A crystal with a minimum direct gap of 1.35 eV, within 0.10 eV, was sought among 12 crystals that contain bismuth. The minimum direct gap was calculated for one candidate after another with r2SCAN in VASP 6.6.1. Before these calculations, the structures were relaxed with PBEsol.

The candidates are listed below together with their mean atomic mass, known from before.

<table>
<tr><th>candidate</th><th>structure</th><th>mean atomic mass (u)</th></tr>
<tr><td>ScBiO3</td><td>R3c</td><td>60.4</td></tr>
<tr><td>Al4Bi2O9</td><td>Pbam</td><td>44.7</td></tr>
<tr><td>BaNaTiBiO6</td><td>F-43m</td><td>51.3</td></tr>
<tr><td>ScBiO3</td><td>cubic perovskite</td><td>60.4</td></tr>
<tr><td>BaCdBiF</td><td>P4/nmm</td><td>119.4</td></tr>
<tr><td>Bi4Te3S3</td><td>Cm</td><td>131.5</td></tr>
<tr><td>LiCr4BiO8</td><td>I-4m2</td><td>39.4</td></tr>
<tr><td>LaBiSe2O</td><td>P4/nmm</td><td>104.4</td></tr>
<tr><td>ScAl2BiO6</td><td>R3</td><td>40.4</td></tr>
<tr><td>ScBiO3</td><td>P3m1</td><td>60.4</td></tr>
<tr><td>ScIn2BiO6</td><td>P-3m1</td><td>58.0</td></tr>
<tr><td>AlBiO4</td><td>P3_221</td><td>50.0</td></tr>
</table>

The candidates were chosen with the help of earlier results for crystals that contain bismuth, in which a higher mean atomic mass mostly goes together with a smaller minimum direct gap. For AlBiO4, the first candidate, the minimum direct gap came out as 1.71 eV. Too high a result was obtained, and the next candidate, ScBiO3 (cubic perovskite), was picked for its higher mean atomic mass of 60.4 u. Its result is 1.38 eV. With this value the target of 1.35 eV is reached within the tolerance, and this crystal was taken as the answer after two runs.